### Screening of crystals that contain oxygen for effective hole mass

Calculations with r2SCAN+D3(BJ) in GPAW are used to search 12 crystals that contain oxygen for an effective hole mass of 1.485 mₑ, within 0.100 mₑ. One candidate is calculated at a time.

The table below lists the band gap of each candidate, as known from earlier calculations.

```
candidate        band gap (eV)
HO (P4_12_12)              5.0
SnO (Pmn2_1)               1.7
AsPO4 (Pnma)               5.4
ZnSn2O3 (Cmm2)             0.8
ZnSnO2 (P4/nmm)            1.5
GaInO3 (R3c)               2.4
Cd2SO4 (P2/c)              2.1
Mg3H4O5 (P-3m1)            5.0
GeSnO3 (C2/m)              0.8
MgSn3O4 (I4mm)             1.6
Mg2SO4 (P2/c)              1.0
ZrMo2O8 (C2/m)             3.3
```

Earlier results for crystals that contain oxygen show that those with a larger band gap mostly have a larger effective hole mass. This guides the choice of the next candidate. For GeSnO3, the first candidate, the calculated effective hole mass is 0.407 mₑ. With the result too low, a candidate with a larger band gap is selected, namely Cd2SO4 at 2.1 eV. It yields 0.544 mₑ. To raise the result, the next crystal has a larger band gap: ZrMo2O8, at 3.3 eV. Its calculation gives 2.241 mₑ. The linear estimate based on the last two results corresponds to a band gap of approximately 2.8 eV. The next candidate is therefore GaInO3, with 2.4 eV, which gives 1.526 mₑ. This is the crystal in question, and no further candidates are examined.